# Searching among films with (10-10) faces for a wanted ionisation energy

Here we search 14 films with (10-10) faces for one with an ionisation energy of 6.236 eV, with a tolerance of 0.090 eV. Each step is an HSE06 calculation in VASP 6.6.1 for a single candidate. The structures used here were relaxed beforehand with r2SCAN, another method.

The table below lists the band gap of each candidate, taken from earlier calculations.

```
candidate,crystal structure,film,band gap (eV)
Al5GaN6(10-10),P31m,9.4 Å,4.097
Cs2ScCoBr6(10-10),P-3m1,19.7 Å,2.063
Li2SnF6(10-10),P-31m,8.7 Å,7.903
MgPb3S4(10-10),R-3m,3.5 Å,1.027
AlAs(10-10),wurtzite,6.9 Å,2.305
CdS(10-10),wurtzite,10.7 Å,2.456
HgTe(10-10),wurtzite,15.9 Å,0.738
ZnHgS2(10-10),P6_3mc,3.4 Å,2.361
BN(10-10),wurtzite,8.8 Å,5.168
MgTe(10-10),NiAs type,14.5 Å,1.933
SiC(10-10),wurtzite,"10.7 Å, H-capped",3.719
InSb(10-10),wurtzite,15.9 Å,0.950
CdSe(10-10),wurtzite,7.6 Å,2.212
InN(10-10),wurtzite,9.2 Å,0.996
```

Earlier results tell us something helpful about films with (10-10) faces: those with a larger band gap mostly have a higher ionisation energy. We let this guide the search.

1. Starting with Li2SnF6(10-10), we get an ionisation energy of 10.584 eV.
2. The result is above the target. Following the rule of thumb, we move to a smaller band gap and choose CdSe(10-10) (2.212 eV), which gives 6.264 eV.

We are now close enough to the target of 6.236 eV, and this crystal is the one we wanted.